Calculations with MACE-MPA-0 in MACE 0.3.16 are used to find the biaxial strain in the (001) plane at which the volume per atom of Ti7IrSi8 (Pm) equals 14.560 Å³ within 0.010 Å³. Only the settings -1, -0.5, 0, +0.5 and +1 % are available for calculation, and no values in between can be run.

Starting at −1 %, the result is 14.387 Å³.

It is known that stretching a crystal usually gives it more volume. Because the current value is too low, the next run used −0.5 % and obtained 14.444 Å³.

By a straight line through the last two runs, the target lies at about +0.52 %. Taking the nearest setting, +0.5 %, the result is 14.564 Å³.

This is within the tolerance. The search is complete after three runs.